# Matching a required surface energy within films that contain vanadium

The search covers 13 films that contain vanadium. Surface energy is calculated successively with PBEsol in Quantum ESPRESSO until a value within 0.10 J/m² of 0.48 J/m² is found.

Values of the mean nearest-neighbour distance, known from earlier calculations, are:

\begin{tabular}{lrrr}
\hline
candidate & crystal structure & film & mean nearest-neighbour distance (Å) \\
\hline
NbVCO(11-20) & R3m & 9.1 Å & 2.006 \\
VNiSi(110) & half-Heusler & 3.8 Å & 2.244 \\
LaYV2O8(100) & I-4m2 & 7.3 Å & 1.804 \\
TiVO4(100) & Cmmm & 12.9 Å & 1.832 \\
TiVN2(110) & P4/mmm & 10.3 Å & 2.012 \\
VPt2(010) & Immm & 3.8 Å & 2.540 \\
VSi2(0001) & P6\_222 & 10.6 Å & 2.467 \\
YVRu2(110) & P4/mmm & 4.4 Å & 2.474 \\
Ti4VN5(001) & Immm & 14.8 Å & 2.043 \\
NbVN2(11-20) & P-6m2 & 5.7 Å & 1.988 \\
HfVO4(100) & P-42\_1m & 7.0 Å & 1.871 \\
NbVO4(100) & I-4m2 & 5.8 Å & 1.882 \\
VMoN2(10-10) & P-3m1 & 7.2 Å & 2.013 \\
\hline
\end{tabular}

In earlier results for films that contain vanadium, mean nearest-neighbour distance and surface energy mostly rise together: a larger mean nearest-neighbour distance means a higher surface energy. This informs which candidate is tried.

VNiSi(110) is calculated first. Result: 2.25 J/m².

The value is too high. LaYV2O8(100), whose mean nearest-neighbour distance is smaller at 1.804 Å, is calculated next and gives 0.48 J/m².

This crystal fits the search, which ends after two runs.